## Finding the strain along [001] under uniaxial stress that gives SnPbO2 (P4mm) a chosen minimum direct gap

The strain along [001] under uniaxial stress is varied until the minimum direct gap of SnPbO2 (P4mm), calculated with PBE+D3 in CP2K, lies within 0.010 eV of 1.769 eV. Calculations are available only at -2, -1, 0, +1 and +2 %.

The first run, at 0 %, gives 1.872 eV. The result lies above the target, and one run cannot tell which way to move. Trying −2 % gives 1.768 eV. This is within the tolerance, so the search ends after two runs. Interpolating between the runs gives about −1.98 % for exactly 1.769 eV.